The task here is to find the strain along [001] under uniaxial stress that brings the transverse strain of In2Au (antifluorite) to −0.42 %, with a tolerance of 0.04 %. The answer comes from calculations with PBEsol using GPAW 26.7.0. Calculations are available only at the following settings: -1, -0.5, +0.5 and +1 %.

We start at +0.5 % and obtain −0.23 %.
The value so far is too high. Since a crystal that is stretched in one direction usually shrinks across it, the next setting should lie on the side this indicates, so we try +1 %. It gives −0.44 %.
With −0.44 % at +1 %, the target of −0.42 % is reached, after two runs in all.